Which of 9 crystals of two elements has a shear modulus of 18.0 GPa, within 3.0 GPa? To answer this, we calculated the shear modulus of the candidates one at a time, with LDA in SIESTA.

The table below lists the mean nearest-neighbour distance of the candidates, taken from calculations carried out earlier.

| candidate | structure | mean nearest-neighbour distance (Å) |
|---|---|---|
| ZrO2 | P2_1/c | 2.0746 |
| ZnTe | rock salt | 2.8262 |
| InAs | rock salt | 2.8201 |
| InP | rock salt | 2.7251 |
| TaAl3 | I4/mmm | 2.6812 |
| AuSn | CsCl type | 2.9916 |
| InSb | rock salt | 3.0001 |
| Au3Pd | P-6m2 | 2.7974 |
| TaS2 | R3m | 2.4447 |

For crystals of two elements, previous results indicate that the shear modulus tends to be lower where the mean nearest-neighbour distance is larger, and the choice of the next candidate followed this trend.

1. A first calculation, for TaAl3, yielded a shear modulus of 116.5 GPa.
2. This is too high, so we turned next to a crystal with a larger mean nearest-neighbour distance, namely InSb, whose mean nearest-neighbour distance is 3.0001 Å. It gave 19.6 GPa.

With this result the sought crystal had been found, and no further candidates were examined.